# Density of Sc (P6_222) as a function of pressure

This section finds the pressure giving Sc (P6_222) a density of 3.57 g/cm³, within 0.03 g/cm³, using PBEsol calculations in the unnamed plane-wave code. Runs exist for -2, -1, 0, 0.3, 0.7, 1.5, 3, 5, 7.5 and 10 GPa only. Other settings are not covered.

A first calculation at 0 GPa gives 3.15 g/cm³. The current value is too low. Since pressure raises the density, the next setting is 5 GPa, which gives 3.43 g/cm³.

From the last two points, a straight line predicts the target at about 7.50 GPa. Running at 7.5 GPa, the nearest available value, gives 3.55 g/cm³. This value meets the target within the tolerance, and the search is finished after three runs.